Target surface energy: a search among films that contain copper

Which of these 9 films that contain copper has a surface energy of 1.228 J/m², to within 0.030 J/m²? We find out by calculating candidates one after another with SevenNet-l3i5+D3(BJ) in SevenNet.

The mean nearest-neighbour distance for each candidate is already known from earlier calculations:

| candidate | crystal structure | film | mean nearest-neighbour distance (Å) |
|---|---|---|---|
| Cs2NbCuSe4(100) | Fddd | 5.7 Å | 2.685 |
| CuScO2(11-20) | P6_3/mmc | 8.0 Å | 1.885 |
| InCuO2(11-20) | P6_3/mmc | 8.3 Å | 1.909 |
| CuInS2(110) | I-42d | 3.9 Å | 2.312 |
| InCuSe2(110) | I-42d | 8.3 Å | 2.424 |
| LaCuSeO(100) | P4/nmm | 4.0 Å | 2.358 |
| AlCuNCl(11-20) | P3m1 | 6.5 Å | 1.951 |
| AlInCu2O4(010) | C2/m | 4.5 Å | 1.857 |
| Cu2O(111) | Pn-3m | 9.8 Å | 1.835 |

Earlier work on films that contain copper gives a useful rule of thumb: larger mean nearest-neighbour distance, mostly lower surface energy. That is what steers the next pick. First up is InCuSe2(110), with a surface energy of 0.554 J/m². The result is below target, so a smaller mean nearest-neighbour distance is called for. AlInCu2O4(010) has 1.857 Å and comes out at 1.220 J/m². That matches the target of 1.228 J/m², and the search ends with this crystal.